Which biaxial strain in the (10-10) plane brings the density of AlInSbP (P3m1) to 4.253 g/cm³? We accept anything within 0.008 g/cm³. To find out, we run PW91 in SIESTA 5.4.2. The catch is that runs exist for -1, 0, +1 and +2 % and for nothing in between.

Start with 0 %. The value comes out at 4.304 g/cm³. The value came out too high. What we know is that stretching a crystal usually lowers its density. So +1 % is the sensible next step. It gives 4.250 g/cm³. That is close enough to the target. The search took two runs. For exactly 4.253 g/cm³, interpolation between the runs points to about +0.94 %.